Finding a target width of the top valence band among crystals with the zinc-blende structure

Using the unnamed code with LDA, we calculate the width of the top valence band of 9 crystals with the zinc-blende structure one at a time, until one reaches 3.70 eV within 0.10 eV.

From earlier calculations, the shortest interatomic distance of each candidate is already known. The values are listed below.

```
candidate  shortest distance (Å)
SiC                         1.87
GaP                         2.33
CdS                         2.49
BeS                         2.08
GaAs                        2.43
BAs                         2.05
ZnS                         2.29
GaN                         1.93
CdTe                        2.77
```

In earlier results for crystals with the zinc-blende structure, crystals whose shortest interatomic distance is larger mostly have a width of the top valence band that is smaller. This gives us a reasonable order in which to try the candidates.

The first candidate is GaAs, and its width of the top valence band comes out as 3.49 eV.

We are below the target, and a crystal with a smaller shortest interatomic distance comes next: GaP, at 2.33 Å. Its result is 3.63 eV.

This crystal is the one we were looking for, so the search ends here.